### Adjustment of biaxial strain in the (100) plane to reach a set density for Zr3HfO8 (Pmm2)

The aim was to find the biaxial strain in the (100) plane at which the density of Zr3HfO8 (Pmm2) reached 7.14 g/cm³, within 0.01 g/cm³. This was determined by calculations with PBEsol in VASP. Calculations could be carried out only at 0, +0.8, +1.6 and +2.4 %.

The first run, at +0.8 %, gave 7.21 g/cm³.

The value so far was too high. Since stretching a crystal usually lowers its density, the next run used +2.4 %, which gave 7.07 g/cm³.

The straight line through the two most recent results crossed the target near +1.60 %. At +1.6 %, the nearest available setting, the result was 7.14 g/cm³.

The result lay within the tolerance around the target of 7.14 g/cm³, so no further run was made.